Here we search 11 films that contain oxygen for an electron affinity of 4.792 eV. The tolerance is 0.100 eV. We calculate one candidate after the other with PBE in GPAW. Before these calculations, the structures had been relaxed with PBEsol.

First, the band gap of every candidate. Earlier calculations give these values:

| candidate | crystal structure | film | band gap (eV) |
|---|---|---|---|
| LiAlO2(001) | P4_12_12 | 9.4 Å | 3.87 |
| Ta3P3S2O13(100) | – | 10 Å, S at the surface | 1.31 |
| Zn3CdO4(010) | Cm | 6.6 Å | 1.17 |
| BAsO4(100) | I-4 | 9.0 Å | 3.19 |
| Zr2Hf3O10(100) | – | 9 Å, Zr at the surface | 2.96 |
| Li2CO3(001) | C2/c | 5.6 Å | 4.98 |
| Lu2O3(0001) | P-3m1 | 17.2 Å | 3.71 |
| Nb2O5(010) | Pmmn | 19.3 Å | 1.12 |
| Li2GeO3(100) | Cmc2_1 | 9.6 Å | 3.83 |
| Sb2O3(001) | Pccn | 8.1 Å | 2.06 |
| Zn3Te2O(10-10) | – | 11 Å, O at the surface | 0.67 |

To choose, we use what earlier results show for films that contain oxygen. Those with a larger band gap mostly have a smaller electron affinity.

We start with Li2CO3(001). The result is 1.016 eV. Too low. The next candidate should have a smaller band gap. We choose Zn3CdO4(010), whose band gap is 1.17 eV, and get 4.824 eV. So the search ends here, after two runs. This is the crystal we wanted.